Problem: find the biaxial strain in the (10-10) plane at which the density of MnFeAs (P-62m) reaches 8.08 g/cm³ within 0.02 g/cm³. The density is calculated with PET-OMat-S in UPET 0.3.1. Only the settings -3, -1.5, 0, +1.5 and +3 % can be computed.

The first run, at -1.5 %, gives 7.96 g/cm³.

The setting -3 % is chosen next, since the value so far is too low and stretching a crystal usually lowers its density. The calculation at -3 % gives 8.09 g/cm³.

With this result the target of 8.08 g/cm³ is reached within the tolerance, and the search stops.

By interpolation, the setting for exactly 8.08 g/cm³ is about -2.88 %.